## Selecting among crystals of space group P1 by band gap

This section identifies which of 14 crystals of space group P1 reaches a band gap of 1.18 eV to within 0.10 eV. Each candidate is calculated in turn with PBEsol in the unnamed plane-wave code. Earlier calculations give the mean nearest-neighbour distance for every candidate, as listed in the following table.

```
candidate      mean nearest-neighbour distance (Å)
Si3GeSnC                                      2.04
ZrHf2Si3N8                                    1.80
Zn4AsPH2O10                                   1.56
GaIn5As2P4                                    2.49
Al3Ga2InAs4P2                                 2.41
TaNbO5                                        1.93
Nb4As3P                                       2.56
TaNb5O15                                      1.92
Ge3Se4O2                                      2.05
AlCd2AgTe4                                    2.68
ZnCu2GeTe2Se2                                 2.43
Al2GaIn3As4P2                                 2.45
CaCuAuSn2                                     2.73
AlGa2In3As6                                   2.49
```

Earlier results for crystals of space group P1 show that those with a larger mean nearest-neighbour distance mostly have a smaller band gap. This guides the choice of candidates.

The first candidate is TaNbO5, with a calculated band gap of 2.74 eV. Since the result exceeds the target, the next candidate has a larger mean nearest-neighbour distance. This is Al3Ga2InAs4P2 (2.41 Å), which gives 1.12 eV. With a result matching 1.18 eV, this crystal is the one sought, identified after two runs.